This search looks for the biaxial strain in the (10-10) plane that gives GaP (R-3m) a volume per atom of 19.284 Å³. The tolerance is 0.030 Å³. Each run uses LDA in SIESTA 5.4.2. Only -2.4, -1.6, -0.8 and 0 % can be used. Other settings are not available for runs.

A first calculation at 0 % gives 19.958 Å³. So far the result is too high. Since stretching a crystal usually gives it more volume, the search moves to -0.8 %. That run gives 19.727 Å³. A linear estimate from the last two runs points to about -2.33 %. The closest setting that can be used is -2.4 %. The result there is 19.274 Å³. This lies within the tolerance. The search took three runs.